The question is which of 13 crystals of space group P-31m has a Debye temperature of 478.2 K, within 10.0 K. The Debye temperature is calculated for one candidate at a time with PET-OMat-S in UPET. The mean atomic mass, known beforehand for all candidates, is given in the table below.

```
candidate  mean atomic mass (u)
Tl2MoO6                    66.7
Zr10Pb7                   139.0
Al6CoNi2                   37.6
Nb6CN2                     66.4
PbAs2O6                    50.3
Mn2Ir7                    161.7
CdPb2Cl6                   82.2
Fe2Ir7                    161.9
In2MoO6                    46.8
NiAs2O6                    33.8
Nb6C5N                     52.6
SrAs2O6                    37.1
Na2VF6                     23.4
```

The choice of candidates is guided by earlier results for crystals of space group P-31m, in which a higher mean atomic mass has mostly gone together with a lower Debye temperature. The search begins with Nb6C5N, for which the Debye temperature is 618.7 K. As the result lies above the target, the search continues with CdPb2Cl6, where the mean atomic mass is higher at 82.2 u, and obtains 166.3 K. The last two results, joined by a straight line, suggest a mean atomic mass of about 61.8 u. That makes Nb6CN2 the next choice, with 66.4 u, and it returns 484.1 K. Since this meets the target value 478.2 K, the search is finished.